Find the strain along [0001] under uniaxial stress that brings the volume per atom of Al3AsPN (P3m1) to 18.05 Å³ within 0.01 Å³. Calculations use PBE in VASP. Only -1.5, -0.75, 0, +0.75 and +1.5 % may be used as settings for the runs.

We start at -1.5 % and obtain 17.87 Å³. So far the result is too low, and stretching a crystal usually gives it more volume. This points to -0.75 %, where we obtain 17.93 Å³.

A straight line through the two latest results meets the target near +0.75 %, so the next run is at +0.75 %: 18.05 Å³. That lies within the tolerance, and the search is complete after three runs.